### Which of the crystals that contain rhenium has the density we need

We are looking among 12 crystals that contain rhenium for one with a density of 12.388 g/cm³, to within 0.400 g/cm³. Each candidate is calculated separately with PBEsol in the unnamed plane-wave code. The table below lists the mean atomic mass of each candidate, which is already known.

```
candidate     structure  mean atomic mass (u)
Mn3Cd2Re3Ge4       Cmmm                   103
ReMoTe2S2          Imm2                   100
MnCd2Re5Ge4        Cmmm                   125
NbRe2            I4/mmm                   155
La2ReO5            P4/n                    68
Re2Si          P6_3/mmc                   134
CrReO4            P-43m                    50
LiAuRe2O8           I-4                    59
Al2Re          P6_3/mmc                    80
Ba2NaReO6         Fm-3m                    58
Sr2LiReO6         Fm-3m                    46
ReWO6              Pmma                    58
```

Earlier results for crystals that contain rhenium show that those with a higher mean atomic mass mostly have a higher density. We use this to guide the choice among the candidates.

1. Our first calculation is for CrReO4: 6.228 g/cm³.
2. The result is below the target. We move to a higher mean atomic mass and pick ReMoTe2S2 (100 u), which gives 7.808 g/cm³.
3. Below target, so we go to Re2Si, whose mean atomic mass is higher at 134 u. Result: 16.051 g/cm³.
4. A linear estimate from the last two results points to a mean atomic mass of about 119 u. The closest remaining candidate is MnCd2Re5Ge4, at 125 u. It gives 11.913 g/cm³.

No crystal was found in this search. The rule we followed, read together with the values calculated so far, puts the mean atomic mass of the wanted crystal between 125 u and 134 u. We have no untried candidate in that interval, so the search stops. Of everything computed, MnCd2Re5Ge4 came nearest, with 11.913 g/cm³.